### The volume per atom of crystals of space group R3m: a search for a target value

We seek, among 12 crystals of space group R3m, a crystal with a volume per atom of 11.94 Å³. A deviation of 0.50 Å³ is accepted. Each candidate is calculated separately with MACE-MPA-0, using MACE.

Below, the candidates appear with their known mean atomic mass.

| candidate | mean atomic mass (u) |
|---|---|
| Mg3GaAu3Sb | 107 |
| Ni2Cu3AgSn2 | 82 |
| CdSnPb2Se4 | 120 |
| Cu4SnAs10 | 75 |
| NbGaC2 | 47 |
| Ti2NbMoC4 | 42 |
| MgO | 20 |
| LiAgO | 44 |
| Si3Pb | 73 |
| ZnAlAuO4 | 50 |
| InAgO2 | 64 |
| Zn4CdO5 | 45 |

Among crystals of space group R3m, a higher mean atomic mass mostly goes with a larger volume per atom. We use this to guide the search.

1. A first calculation, for Si3Pb, gives a volume per atom of 25.05 Å³.
2. The result lies above the target. We therefore turn to a crystal with a lower mean atomic mass: MgO, at 20 u. Its value is 12.14 Å³.

The result matches the target of 11.94 Å³. This crystal is the one sought.